**A search for a set lattice parameter a across crystals with the fluorite structure**

We search 16 crystals with the fluorite structure for a lattice parameter a of 5.425 Å within 0.090 Å, running MACE-MPA-0 in MACE on one candidate after another.

We have the mean atomic mass for all candidates in advance, as listed here.

```
candidate  mean atomic mass (u)
CoMo2                        84
RhMo2                        98
FeSi2                        37
GeO2                         35
NbH2                         32
BaF2                         58
MgF2                         21
NiRu2                        87
PdO2                         46
NiPt2                       150
SrBr2                        82
TiCl2                        40
AuSn2                       145
TiO2                         27
NiW2                        142
CrH2                         18
```

Within crystals with the fluorite structure, a higher mean atomic mass mostly means a larger lattice parameter a, as earlier results show. This trend steers the selection.

First, TiCl2 yields 6.202 Å.

That is too high, so the next candidate has a lower mean atomic mass: CrH2, at 18 u. It gives 4.106 Å.

The linear estimate from the last two results points to a mean atomic mass near 32 u. We take NbH2 (32 u), the nearest of those left, and get 4.553 Å.

The value undershoots, so we select FeSi2, whose mean atomic mass of 37 u is higher. This gives 5.395 Å.

This crystal meets the target of 5.425 Å, so the search ends after four runs.